**Finding the biaxial strain in the (001) plane at which B2AsN (P-4m2) reaches a target strain normal to the plane**

Using VASP 6.6.1 with r2SCAN, runs at several settings were made to find the biaxial strain in the (001) plane at which the strain normal to the plane of B2AsN (P-4m2) is 0.8 %, within 0.1 %. Only the settings -2, -1, +1 and +2 % were available for the runs.

A first run was made at −1 % and gave 0.4 %. It is known that a crystal that is stretched in a plane usually gets thinner across it. As the current value was too low, this pointed towards −2 %, and that run returned 0.9 %. Finally, −2 % gives 0.9 %, meeting the target of 0.8 % after two runs. If one interpolates between the runs, the value of exactly 0.8 % would lie at about −1.80 %.